The aim here is to find the share of In replaced by Al at which the Young's modulus of InN (zinc blende) reaches 292.8 GPa, within 8.0 GPa. This is done with calculations using MACE-MPA-0 in MACE. Calculations can only be carried out at the following settings: 0, 25, 50, 75 and 100 %.

Starting at 0 %, the calculated value is 123.4 GPa. Since the first result was too low and it came from the setting at the very end of the range, the search had to move in the only direction left. This led to 25 %, which gave 152.7 GPa. The change went the right way without reaching the target. Going further, to 50 %, gives 190.5 GPa. The result is closer but still short of the target, so the next run is at 100 %, further in the same direction. It gives 293.1 GPa. This result is close enough to the target of 292.8 GPa, and the search stops after four runs.